Here we search for the pressure that brings the band gap of AlB7N8 (Imm2) to 2.757 eV within 0.004 eV, using PBE+D3(BJ) in VASP. Our choice is restricted to 0, 2, 4 and 8 GPa, because these are the only settings at which a run can be done.

We start at 0 GPa and obtain 2.845 eV. With the first run at one end of the range giving too high a value, the search can only continue toward the other end. The next step is 2 GPa, which yields 2.815 eV. A straight line through the last two runs reaches the target at about 5.9 GPa. The nearest setting available is 4 GPa, and it gives 2.802 eV. The direction was right, the step too short. At 8 GPa, further on, the result is 2.756 eV. This is close enough to 2.757 eV, so the search is complete after four runs. An interpolation between the runs puts exactly 2.757 eV at roughly 7.91 GPa.